We look for the biaxial strain in the (0001) plane that gives MgZnO2 (P-6m2) a Young's modulus of 137.99 GPa, within 0.40 GPa, using PBEsol calculations in Quantum ESPRESSO. The available runs cover -3, -2, -1 and 0 % and nothing in between.

The search opens at 0 %, where the result is 138.76 GPa. An extreme setting was tried first, and the result was too high. The settings on the far side of it do not exist, so the search turns to -1 %. This run gives 136.66 GPa. Between -1 % and 0 %, neighbours among the available settings, the results bracket the target of 137.99 GPa without either landing inside the tolerance. 0 % comes closest, at 138.76 GPa. Linear interpolation places the target at about -0.4 %.